The objective was a density of 5.855 g/cm³ (tolerance 0.020 g/cm³) for ZrGeO4 (I4_1/a), adjusted through the biaxial strain in the (001) plane. Runs were done in the unnamed plane-wave code with PBEsol. Runs were restricted to 0, +1.5, +3 and +4.5 %.

A first calculation at 0 % returned 6.063 g/cm³. It was known that stretching a crystal usually lowers its density. As the current value was too high, the search moved to +1.5 %, which gave 5.959 g/cm³. A straight line through the last two runs reached the target at about +3.0 %. The nearest available setting was +3 %, which gave 5.855 g/cm³. That value lay within the tolerance, and the search was closed.